### Finding the pressure that gives LaAs (rock salt) the wanted volume per atom

I wanted to find the pressure at which LaAs (rock salt) had a volume per atom of 27.6 Å³, to within 0.1 Å³, and ran PBEsol calculations in SIESTA to find it. Runs were possible at 0, 1, 2, 3 and 4 GPa and at no other settings.

At 4 GPa, the first result was 27.3 Å³. The result so far was too low, and pressure lowers the volume per atom. That pointed to 3 GPa as the next setting, which gave 27.6 Å³. With that run inside the tolerance, the search was complete after two runs.